Search for the pressure that gives MgO (rock salt) the wanted lattice parameter a

The aim is to find the pressure at which MgO (rock salt) has a lattice parameter a of 4.1942 Å (within 0.0020 Å), using rigid-ion Morse calculations carried out with LAMMPS 22 Jul 2025. Runs are restricted to 0, 1.5, 3 and 6 GPa.

A value of 4.2402 Å is obtained in the first run, at 0 GPa. So far the result is too high, and pressure usually shortens the lattice parameters. The search therefore moves to 3 GPa, where the value is 4.2161 Å.

From a straight line through the two most recent results, the target should be met at roughly 5.7 GPa. At 6 GPa, the nearest available setting, the result is 4.1941 Å. This lies within the tolerance, so the search ends here.

The table below collects every run from the preceding text, in the order of execution.

| pressure (GPa) | a (Å) |
|---|---|
| 0 | 4.2402 |
| 3 | 4.2161 |
| 6 | 4.1941 |